Finding the biaxial strain in the (001) plane that gives Sr2HfTiO6 (P4/mmm) the wanted volume per atom

For Sr2HfTiO6 (P4/mmm), we search for the biaxial strain in the (001) plane that gives a volume per atom of 12.965 Å³ within 0.060 Å³, calculating each setting with PBEsol in VASP 6.6.1. Keep in mind that calculations are available only at -1.5, 0, +1.5 and +3 %, so the answer has to be one of these settings.

The calculation at 0 % comes out at 12.783 Å³.

So far the result is too low. Recall that stretching a crystal usually gives it more volume. Following that, we try +1.5 % next and obtain 13.077 Å³.

Between 0 % and +1.5 % there is no further setting to try, and neither of them is within the tolerance of the target, which lies between their results. The best we can report is +1.5 %, giving 13.077 Å³. If we draw a straight line between the two results, it crosses 12.965 Å³ near +0.9 %.